Among 8 crystals of space group P4/mmm, one with a formation energy of -0.851 eV/atom, within 0.040 eV/atom, was sought by calculating candidates in sequence with VASP and PBEsol.

I list below the mean nearest-neighbour distance of the candidates, as known from earlier calculations.

| candidate | mean nearest-neighbour distance (Å) |
|---|---|
| Cu2AgAu | 2.67 |
| Hf2AlCu | 2.82 |
| La2YScO6 | 2.21 |
| WMoSe6 | 2.44 |
| ZnGaNi2 | 2.47 |
| YScIn2N4 | 2.28 |
| Ca3AlN3 | 2.10 |
| Mg3Ag2P2Te | 2.78 |

Among crystals of space group P4/mmm, a larger mean nearest-neighbour distance has mostly gone with a higher formation energy in earlier results. This guided the choice of candidates. A first calculation for WMoSe6 gave 0.214 eV/atom. To bring the value down, I chose La2YScO6, whose mean nearest-neighbour distance is smaller at 2.21 Å. Its result was -3.247 eV/atom. As the result was below the target, the next candidate needed a larger mean nearest-neighbour distance. YScIn2N4, with 2.28 Å, gave -0.859 eV/atom. That places the crystal within the tolerance, and the search among the candidates ended there.